The search is for a crystal among 12 crystals that contain aluminium whose minimum direct gap is 0.909 eV within 0.200 eV. Calculations with r2SCAN+D3(BJ) in the unnamed plane-wave code are done for one candidate at a time. For each candidate, volume per atom is already known from earlier calculations and is listed here:

| candidate | volume per atom (Å³) |
|---|---|
| LaScAl2O6 (P-3m1) | 11.742 |
| Al2GaAsP2 (Imm2) | 20.954 |
| GaAlP2 (I-42d) | 20.156 |
| Ga3AlN4 (Pm) | 11.031 |
| AlB3PN3 (Pmm2) | 11.421 |
| AlBPN (P-6m2) | 15.606 |
| AlGaInAs3 (Imm2) | 24.247 |
| AlN (wurtzite) | 10.305 |
| AlN (R3m) | 10.326 |
| AlGa2As3 (P3m1) | 22.470 |
| ZnAl2SiO6 (I4/m) | 10.026 |
| Y3AlN4 (Pm) | 15.502 |

The choice was guided by a trend seen in earlier results for crystals that contain aluminium: a larger volume per atom mostly comes with a smaller minimum direct gap.

The search begins with Ga3AlN4. Its minimum direct gap comes out as 2.951 eV. To bring the result down, GaAlP2 was tried, having a larger volume per atom of 20.156 Å³. It gives 1.889 eV. This is too high, so a crystal with a larger volume per atom is taken next: AlGaInAs3, with a volume per atom of 24.247 Å³. It gives 1.057 eV. The target is met by AlGaInAs3, which gives 1.057 eV. In total, three runs were needed.